### Selecting a crystal with a set elastic constant C13 from crystals of space group P3m1

Among 13 crystals of space group P3m1, the workflow seeks one with an elastic constant C13 within 2 GPa of 50 GPa, calculating the elastic constant C13 with SevenNet-l3i5 in SevenNet 0.13.0 for one candidate at a time. Earlier calculations give the volume per atom of each candidate:

| candidate | volume per atom (Å³) |
|---|---|
| TiMoN | 12.05 |
| Si7Sn9 | 28.70 |
| Ni3Se2S | 16.98 |
| InAuTeSe | 31.79 |
| Si7GeC8 | 10.71 |
| MoGeSnC | 18.72 |
| Ce2LuYO6 | 14.45 |
| Ga2InAs2N | 21.08 |
| ZrSiC2 | 13.56 |
| CdSnN2 | 16.44 |
| MgZnCdS3 | 23.08 |
| MnCd2SeS2 | 26.07 |
| Si5Ge6Sn | 23.20 |

In earlier results on crystals of space group P3m1, volumes per atom and elastic constants C13 mostly move in opposite directions, a larger volume per atom going with a lower elastic constant C13. The search relies on this.

1. Run 1: MoGeSnC, giving 69 GPa.
2. Too high. A candidate with a larger volume per atom is next, MgZnCdS3 (23.08 Å³), which gives 40 GPa.
3. The linear estimate from the last two results is a volume per atom of about 21.58 Å³. The closest candidate left is Ga2InAs2N, at 21.08 Å³, which gives 49 GPa.

This crystal is the one sought, and the search ends.